Search among crystals of the NiAs type for a given Fermi velocity

This search looks for a Fermi velocity of 9.3 ×10⁵ m/s, within 0.3 ×10⁵ m/s, among 8 crystals of the NiAs type. Each candidate is calculated in turn, using revPBE in FLEUR. Before these calculations, all structures had been relaxed with PBE.

Known mean atomic mass of each candidate:

```
candidate,mean atomic mass (u)
SiGe,50.4
MnSb,88.3
LiAg,57.4
NbN,53.5
TaP,106.0
GeSn,95.7
InP,72.9
TaC,96.5
```

The search relies on a rule for crystals of the NiAs type. From earlier results, those with a higher mean atomic mass mostly show a lower Fermi velocity.

The first candidate is SiGe. Its Fermi velocity comes out as 11.2 ×10⁵ m/s. Above the target, so we move to a higher mean atomic mass. InP has 72.9 u and gives 6.4 ×10⁵ m/s. A straight line through the last two results points to a mean atomic mass of about 59.3 u. So LiAg, with 57.4 u, is next. This gives 10.3 ×10⁵ m/s. No crystal was found. The mean atomic mass of the wanted crystal is expected to lie between 57.4 u and 72.9 u, given the results and the rule that guided the search. None of the remaining candidates falls there. The nearest value came from LiAg: 10.3 ×10⁵ m/s. The search used three runs in total.